Among 9 films with (0001) faces, the aim is a work function of 4.2 eV within 0.1 eV. Candidates are calculated one after another with LDA in Quantum ESPRESSO. The table below lists the mean nearest-neighbour distance of each candidate, taken from earlier calculations.

| candidate | crystal structure | film | mean nearest-neighbour distance (Å) |
|---|---|---|---|
| Ru3Mo(0001) | P6_3/mmc | 12.9 Å | 2.56 |
| AlCoW(0001) | P3_112 | 4.3 Å | 2.43 |
| Ti(0001) | hcp | 6.8 Å | 2.73 |
| Ti2O3(0001) | R-3c | 4.6 Å | 1.85 |
| Te(0001) | P3_121 | 9.9 Å | 2.82 |
| Ru(0001) | hcp | 6.4 Å | 2.56 |
| La(0001) | – | 9 Å, La at the surface | 3.51 |
| LaY(0001) | – | 12 Å, Y at the surface | 3.38 |
| LaY2(0001) | – | 9 Å, Y at the surface | 3.44 |

For films with (0001) faces, earlier results point to a trend: a larger mean nearest-neighbour distance mostly comes with a smaller work function. The choice of candidates follows it.

The search begins with La(0001), which gives 3.4 eV.

Too low. Moving to a smaller mean nearest-neighbour distance, the next choice is Te(0001) (2.82 Å), which yields 4.6 eV.

Since the result is too high, the next candidate has a larger mean nearest-neighbour distance. LaY(0001), with 3.38 Å, gives 3.5 eV.

Search outcome: the results so far and the rule guiding the search indicate that the wanted crystal should have a mean nearest-neighbour distance between 2.82 Å and 3.38 Å. None of the untried candidates falls in that range. The closest value found was that of Te(0001), at 4.6 eV, after three runs.